### Which pressure gives ZnSe3N (C2/m) the wanted mean nearest-neighbour distance

Finding the pressure at which the mean nearest-neighbour distance of ZnSe3N (C2/m) is 2.015 Å, within 0.001 Å, took several PBE+D3(BJ) calculations in VASP, which I describe below. The settings open to us are 0, 1.5, 3 and 4.5 GPa, and no other values can be run.

I started at 0 GPa and got 2.027 Å. The value so far was too high, and since pressure usually brings the atoms closer together, the next setting had to lie on the side that corrects this. I chose 3 GPa, which gave 2.015 Å. Since this lies within the tolerance, the search was complete after two runs.